Finding the share of Te replaced by S that gives AlTe (rock salt) a desired bulk modulus

This section seeks the share of Te replaced by S at which AlTe (rock salt) attains a bulk modulus of 56.1 GPa, to within 1.0 GPa, using r2SCAN as implemented in VASP. Calculations are available only at 0, 25, 50, 75 and 100 %, so the answer can be given only in terms of these settings.

Starting at 100 %, the first run returns 79.7 GPa. The opening run used a setting at the limit of the range, and its value turned out to be too high. This left only one side of the range open, so the search moved on to 50 %, where the value was 64.3 GPa. A linear estimate based on the last two runs puts the target near 23 %. Since the closest setting available is 25 %, the run is made there, with a result of 61.6 GPa. Continuing in the same direction, since the last step did not go far enough, the next run at 0 % gives 56.7 GPa. The result is thus within the tolerance, which concludes the search after four runs.